The aim is to find, among 10 crystals that contain niobium, one with a formation energy of −1.552 eV/atom (tolerance 0.100 eV/atom). Candidates are calculated one by one using LDA in VASP 6.6.1.

Values of volume per atom from earlier calculations are listed for every candidate below.

| candidate | structure | volume per atom (Å³) |
|---|---|---|
| Li2TaNbO6 | C2/c | 11.406 |
| TiNb2N3 | P-3m1 | 10.100 |
| NbAl3Pt2 | Pmc2_1 | 14.998 |
| Ba2TiNbO6 | Fm-3m | 12.835 |
| Ti2Nb2CN3 | I4/mmm | 9.924 |
| TaNbW2Se8 | Cmmm | 21.599 |
| ZrNbCN | I4_1md | 11.411 |
| NbRe5 | Cmmm | 14.921 |
| NbAlPtRu | P4mm | 14.521 |
| NaNbBi2O6 | P4mm | 14.429 |

The choice was guided by earlier results for crystals that contain niobium: where the volume per atom is larger, the formation energy is mostly higher as well.

A first calculation for TaNbW2Se8 returns −0.411 eV/atom. To bring the value down, a candidate with a smaller volume per atom is needed. NbRe5, whose volume per atom is 14.921 Å³, gives 0.142 eV/atom. The rule of thumb fails for NbRe5: its result is further from the target than before. Volume per atom therefore cannot be the only factor, and the search continues. As the result exceeds the target, the next candidate has a smaller volume per atom. TiNb2N3 (10.100 Å³) yields −1.590 eV/atom. This crystal meets the target within the tolerance, and the search finished after three runs.